The question is which of 13 crystals of two elements comes within 0.05 states/eV per atom of a density of states near the Fermi level of 1.12 states/eV per atom. Calculations with PBE+D2 in Quantum ESPRESSO check one candidate at a time. The geometries are those relaxed beforehand with PBE. The following list shows the mean atomic mass, known for all candidates.

```
candidate    structure  mean atomic mass (u)
CuRh              Pmma                 83.23
Fe3Ni5            Pmm2                 57.62
MoN          rock salt                 54.98
YTe          NiAs type                108.25
MoN           P6_3/mmc                 54.98
AlCo         CsCl type                 42.96
V3Sn             Pm-3n                 67.88
Al2Ga           I4/mmm                 41.23
TiSi              Pnma                 37.98
Al3Ni2           P-3m1                 39.67
MnCo7             Cmm2                 58.43
MnSi       zinc blende                 41.51
FeGe             P2_13                 64.24
```

Earlier results for crystals of two elements show a trend: the mean atomic masses and densities of states near the Fermi level mostly rise together. This trend steers the choice of the next candidate. The search begins with V3Sn, whose density of states near the Fermi level is 1.49 states/eV per atom. The value is too high. Next comes MoN (rock salt), with a lower mean atomic mass of 54.98 u, and it gives 0.86 states/eV per atom. The linear estimate from the last two results is a mean atomic mass of about 60.30 u. The nearest remaining candidate is MnCo7, at 58.43 u, which gives 1.11 states/eV per atom. The value falls within the tolerance, which makes this the crystal the search looks for.